The task is to find the strain along [001] under uniaxial stress at which P3N5 (Imm2) has a density of 3.64 g/cm³, within 0.01 g/cm³. The runs use PET-MAD-S 1.6 in UPET 0.3.1. The calculations can be done at -3.6, -2.4, -1.2 and 0 % and at no other setting.

At 0 %, the first run gives 3.61 g/cm³.

Because stretching a crystal usually lowers its density and the current value is too low, the next setting to try is -1.2 %. This yields 3.64 g/cm³.

The tolerance is met. The search stops here.